Which of 8 crystals that contain thallium has an effective electron mass of 0.316 mₑ, within 0.002 mₑ? The effective electron mass is calculated with r2SCAN+D3(BJ) in VASP, one candidate at a time. The following table lists the band gap of the candidates. All values come from earlier calculations.

| candidate | band gap (eV) |
|---|---|
| GaTlS2 (P-6m2) | 0.7 |
| Al3Tl3TeSe5 (Cm) | 1.1 |
| AlGa2Tl3Se3S3 (Cm) | 0.6 |
| GaTlS2 (P3m1) | 0.8 |
| Al2GaTl3TeSe5 (Cm) | 1.0 |
| BaSrTl4O4 (P2/m) | 1.7 |
| GaTlSeS (P-6m2) | 0.3 |
| AlGa2Tl3TeSe5 (Cm) | 0.7 |

Earlier work on crystals that contain thallium shows a trend. A larger band gap mostly comes with a larger effective electron mass. The next candidate is chosen with this in mind.

GaTlS2 (P3m1) is calculated first. It gives 0.142 mₑ. This is too low. So a crystal with a larger band gap is next: BaSrTl4O4, with a band gap of 1.7 eV. It gives 0.316 mₑ. This meets the target of 0.316 mₑ, so the search ends here.